At which strain along [001] under uniaxial stress does the density of states near the Fermi level of Zn4GaNi5 (P4/m) reach 0.464 states/eV per atom, within 0.004 states/eV per atom? We answer this with PBE calculations in VASP 6.6.1. Runs can be performed at -3.6, -2.4, -1.2 and 0 %, but not at any intermediate setting.

Starting at -1.2 %, we obtain 0.495 states/eV per atom. That is above the target. A second run, at 0 %, gives 0.530 states/eV per atom and shows the direction. A linear estimate from the last two results points to about -2.3 %, so we run at -2.4 % and obtain 0.465 states/eV per atom. This is within the tolerance, so the search ends here after three runs.